**Setting the biaxial strain in the (0001) plane to reach a chosen mean nearest-neighbour distance in GeC (P6_3mc)**

At which biaxial strain in the (0001) plane does the mean nearest-neighbour distance of GeC (P6_3mc) come to 1.9569 Å? We accept results within 0.0006 Å. The calculations use LDA in CP2K. Only the following settings are possible for the runs: -2, -1, 0, +1 and +2 %.

We start at 0 %. The result is 1.9489 Å. The result was too low, so the setting had to change. From physics, stretching a crystal usually moves its atoms apart. This points to +2 %, which gave 1.9588 Å.

The target falls between the runs at 0 % and +2 %. The next run is at +1 %, in between. It gives 1.9572 Å. This is within the tolerance, and the search is finished. An interpolation between the runs puts the exact value of 1.9569 Å at about +0.96 %.